Crystals of three elements screened for a prescribed maximum zone-centre phonon frequency without LO shift

Among 12 crystals of three elements, the one with a maximum zone-centre phonon frequency without LO shift of 211 cm⁻¹, within 30 cm⁻¹, is sought. The maximum zone-centre phonon frequency without LO shift is calculated with LAK in VASP for one candidate at a time.

Earlier calculations provide the mean nearest-neighbour distance for each candidate. These values are collected below.

| candidate | mean nearest-neighbour distance (Å) |
|---|---|
| In3As2P (I-4m2) | 2.65 |
| HfSiO4 (F-43m) | 1.67 |
| In2AsP (P-4m2) | 2.62 |
| ScInN2 (P4/mmm) | 2.30 |
| Mg3Ag2Se4 (P-43m) | 2.67 |
| Al4As3P (Pmm2) | 2.43 |
| HfNiGe (half-Heusler) | 2.55 |
| TiPtGe (half-Heusler) | 2.60 |
| Ca2AuN (Heusler) | 2.94 |
| SnSiO4 (F-43m) | 1.66 |
| ScInO3 (P3m1) | 2.14 |
| KNbO3 (cubic perovskite) | 2.20 |

Earlier results for crystals of three elements show that those with a larger mean nearest-neighbour distance mostly have a lower maximum zone-centre phonon frequency without LO shift. This is used to guide the choice of candidates.

As the first candidate, TiPtGe is calculated, and its maximum zone-centre phonon frequency without LO shift comes out as 254 cm⁻¹. A larger mean nearest-neighbour distance is sought in the next candidate because the last result lies above the target. This leads to In3As2P, with 2.65 Å, which gives 303 cm⁻¹. The result for In3As2P moved away from the target, contrary to the rule of thumb, which shows that the mean nearest-neighbour distance is not the only factor. The search is continued. A larger mean nearest-neighbour distance is sought in the next candidate because the last result lies above the target. This leads to Mg3Ag2Se4, with 2.67 Å, which gives 274 cm⁻¹. The last result exceeds the target. A candidate with a larger mean nearest-neighbour distance is therefore calculated: Ca2AuN (2.94 Å), which yields 232 cm⁻¹. The target is thereby met within the tolerance, and this crystal is taken as the one looked for.